This entry records a search for the pressure at which TiVSi (R3m) attains a lattice parameter c of 13.249 Å to within 0.020 Å, using PBEsol in GPAW 26.7.0. Calculations for this entry are available only at 0, 3, 6 and 12 GPa.

Starting at 0 GPa, the calculation gives 13.434 Å.

Given that pressure usually shortens the lattice parameters, a result that is too high calls for a move toward 3 GPa. The run there gives 13.344 Å.

Taking a straight line through the previous two runs, the target falls at about 6.2 GPa, and the closest setting that can be used, 6 GPa, produces 13.260 Å.

The value is close enough to the target of 13.249 Å, which ends the search after three runs.